Our goal is to find, among 12 films that contain tellurium, a crystal with an electron affinity of 3.7 eV, to within 0.1 eV. The electron affinity is calculated with r2SCAN in the unnamed plane-wave code, one candidate at a time. Earlier calculations give us the band gap of every candidate, as listed here:

| candidate | crystal structure | film | band gap (eV) |
|---|---|---|---|
| LaBiTeO2(100) | I4mm | 6.1 Å | 0.4 |
| Zn2Cd3Te3S2(11-20) | R3m | 8.5 Å | 2.0 |
| Cd2TeSe(11-20) | P3m1 | 9.1 Å | 1.9 |
| ZnTe(110) | zinc blende | 17.3 Å | 2.1 |
| ZnHg2Te3(010) | Imm2 | 20.0 Å | 0.7 |
| Cd4TeS3(11-20) | R-3m | 3.9 Å | 1.4 |
| MgHgTe2(110) | I-42d | 9.1 Å | 1.8 |
| Li5Ga5Te8Se2(11-20) | – | 11 Å, Se at the surface | 1.1 |
| MgCdTe2(11-20) | P3m1 | 11.4 Å | 2.4 |
| GeSn4Te4Se(11-20) | R3m | 8.7 Å | 0.9 |
| Ga2GeTe(110) | I-42d | 16.8 Å | 0.8 |
| Al2CuAgTe4(100) | I-42m | 9.1 Å | 1.0 |

Earlier results for films that contain tellurium show that those with a larger band gap mostly have a smaller electron affinity, and we use this to guide the choice. We start with GeSn4Te4Se(11-20), and its electron affinity comes out as 4.0 eV. The result exceeds the target, so a larger band gap is needed. MgHgTe2(110) has 1.8 eV and gives 3.8 eV. That matches the target of 3.7 eV, and we can stop after two runs.